### Which of the indium vacancies has the wanted defect formation energy

The goal is to find which of 13 indium vacancies has a defect formation energy of 8.0 eV, within 0.3 eV. The defect formation energy is calculated with PBE in Quantum ESPRESSO, one candidate at a time. We begin with known values. The following table gives the outward shift of the neighbours of each candidate from earlier calculations.

```
candidate   crystal structure                                                defect  mean outward shift of neighbours (Å)
AlInP2                    R3m                          In vacancy, cell of 27 atoms                                 −0.24
GaIn2BiO6                  R3            In vacancy (site 1 of 2), cell of 29 atoms                                  0.19
In2CO                    P3m1    In vacancy (next to 3 C and 1 O), cell of 35 atoms                                  0.17
AlGaIn2As4              P-42m                          In vacancy, cell of 31 atoms                                 −0.28
In2SbAs                  P3m1  In vacancy (next to 1 As and 3 Sb), cell of 35 atoms                                 −0.48
In5Bi                    R-3m           In vacancy (10-fold site), cell of 23 atoms                                 −0.05
InAlN2                 Pmc2_1                          In vacancy, cell of 31 atoms                                  0.17
YScInN3                  Pmmm            In vacancy (site 2 of 2), cell of 23 atoms                                  0.09
AlIn3O6                    R3            In vacancy (site 1 of 3), cell of 39 atoms                                  0.18
GaIn3O6                    R3            In vacancy (site 1 of 3), cell of 39 atoms                                  0.16
In2Ag                  I4/mcm                          In vacancy, cell of 23 atoms                                  0.04
InAgO2                   R-3m                          In vacancy, cell of 27 atoms                                  0.27
GaIn3As4                P-43m                          In vacancy, cell of 31 atoms                                 −0.32
```

Earlier results for indium vacancies show a trend. Those with a larger outward shift of the neighbours mostly have a higher defect formation energy. We use this to guide the choice.

The first candidate is the In vacancy in GaIn3As4. Its defect formation energy comes out as 3.2 eV. The result falls short of the target. The next crystal needs a larger outward shift of the neighbours. The In vacancy in GaIn3O6 fits this with 0.16 Å. Its result is 8.1 eV. This crystal meets the target. No further candidates need to be checked.